## Identifying a crystal with a given minimum direct gap among crystals that contain aluminium

For 9 crystals that contain aluminium, the minimum direct gap is computed candidate by candidate with PBE0 in VASP until one reaches 0.7 eV within 0.1 eV. Structural relaxation was performed with PBEsol before the property calculations. For guidance, the already known mean atomic mass of the candidates is tabulated below.

```json
[
  {"candidate": "Sc2AlN3", "structure": "P-3m1", "mean atomic mass (u)": 26},
  {"candidate": "YSc2AlO6", "structure": "R3", "mean atomic mass (u)": 30},
  {"candidate": "AlInBN3", "structure": "P3m1", "mean atomic mass (u)": 32},
  {"candidate": "AlGaBi2", "structure": "P-4m2", "mean atomic mass (u)": 129},
  {"candidate": "Al5InSb6", "structure": "P3m1", "mean atomic mass (u)": 82},
  {"candidate": "Y2AlGaN4", "structure": "P2/m", "mean atomic mass (u)": 41},
  {"candidate": "YSc2AlN4", "structure": "P1", "mean atomic mass (u)": 33},
  {"candidate": "Y2AlInN4", "structure": "P3m1", "mean atomic mass (u)": 47},
  {"candidate": "Sc2AlGaN4", "structure": "Pmmm", "mean atomic mass (u)": 30}
]
```

The selection is guided by earlier results for crystals that contain aluminium: in these, the minimum direct gap mostly falls as the mean atomic mass rises. For YSc2AlN4, the first candidate, the calculated minimum direct gap is 2.3 eV. The next candidate, Al5InSb6, has a higher mean atomic mass of 82 u, chosen because the last result was too high. Its result is 2.2 eV. Since the result is too high, the next candidate has a higher mean atomic mass. AlGaBi2, with 129 u, gives 0.7 eV. This crystal is therefore identified as the one sought, and no further candidates are examined.